**A search over the share of Zn replaced by Mg for a chosen band gap of Zn3CdTe2Se2 (Cmm2)**

At which share of Zn replaced by Mg does the band gap of Zn3CdTe2Se2 (Cmm2) reach 1.432 eV, within 0.040 eV? We answer this with a series of HSE06@PBE calculations in GPAW 26.7.0. Before these calculations, the structures had been relaxed with PBE. Runs were possible at 0, 33.3, 66.7 and 100 % and at no other settings, which limits the question to these points.

A first calculation at 100 % gives 2.241 eV. With the first run at a limit of the range and its value too high, the search could move in one direction only. It turned next to 66.7 %, and the result was 2.017 eV. Continuing in the same direction, a run at 33.3 % gives 1.636 eV, since the last step had not gone far enough. The straight line through the two latest points crosses the target at about 15 %, and the nearest available setting, 0 %, yields 1.442 eV. This meets the target of 1.432 eV within the tolerance, and the search stops.